**Picking one of the crystals that contain oxygen by its static permittivity**

Which of 11 crystals that contain oxygen has a static permittivity of 10.3, give or take 0.5? To answer this, we calculate the static permittivity of one candidate after another, using r2SCAN in the unnamed code.

The following table shows the minimum direct gap for each candidate, as obtained in earlier calculations.

| candidate | minimum direct gap (eV) |
|---|---|
| LiBiO3 (R-3) | 1.9 |
| LiHO (R3m) | 5.6 |
| ZnGeO3 (R-3) | 3.4 |
| Ba2ScTaO6 (Fm-3m) | 3.6 |
| LiAsO3 (R-3) | 4.8 |
| NbAlO4 (P-1) | 3.4 |
| ScInO3 (P6_3/mmc) | 3.0 |
| BeO (wurtzite) | 8.6 |
| SeO2 (P2_12_12_1) | 3.8 |
| LiSbO3 (R-3) | 4.0 |
| HfGeO4 (Cmmm) | 2.3 |

For crystals that contain oxygen, earlier results suggest that a larger minimum direct gap mostly goes with a lower static permittivity. This trend helps us decide which candidate to try next.

The calculation for BeO, our first candidate, yields 6.9.

Since we are below the target, the next candidate should have a smaller minimum direct gap. We choose LiHO, whose minimum direct gap is 5.6 eV, and get 7.2.

The result lies below the target. Following the rule of thumb, we pick a crystal whose minimum direct gap is smaller, namely LiSbO3 (4.0 eV), and obtain 10.1.

This is the crystal we wanted, found after three runs.